**Finding the pressure that gives AlIr (CsCl type) a target electron mean free path at 300 K**

At which pressure does the electron mean free path at 300 K of AlIr (CsCl type) reach 126.38 nm, within 0.70 nm? We answer this with r2SCAN calculations in the unnamed code. Only 0, 2, 4, 6 and 8 GPa can be chosen as settings for a run.

We begin with 6 GPa, which gives 133.85 nm. That is too high, and from a single run we cannot tell which way to go. A second run at 2 GPa gives 126.29 nm. This matches the target of 126.38 nm within the tolerance, so the search stops after two runs. To hit 126.38 nm exactly, interpolation between the runs suggests about 2.05 GPa.